The lattice parameter c of YInPt2P (P4/nmm) should come to 9.952 Å, within 0.008 Å. The pressure that achieves this is sought with PBEsol in the unnamed plane-wave code. Runs are possible only at 0, 5, 10 and 15 GPa.

Run one: 10 GPa, giving 9.900 Å.

The value so far is too low. Since pressure usually shortens the lattice parameters, the next setting is 5 GPa. It gives 9.947 Å. Close enough to 9.952 Å. The search stops after two runs.